I looked for the biaxial strain in its plane that gives InSe (single layer) an electron affinity of 4.786 eV, allowing 0.020 eV either way. The calculations use PBE in VASP. The available runs cover -2, -1, 0, +1 and +2 % and nothing in between.

Starting at 0 %, I obtain 4.546 eV. The result lies below the target. I do not yet know which way to go, so I try -1 %, which gives 4.429 eV. Drawing a straight line through the last two results puts the target at about +2.1 %. At +2 %, the nearest setting I can use, the result is 4.779 eV. That is close enough, so no further runs were needed.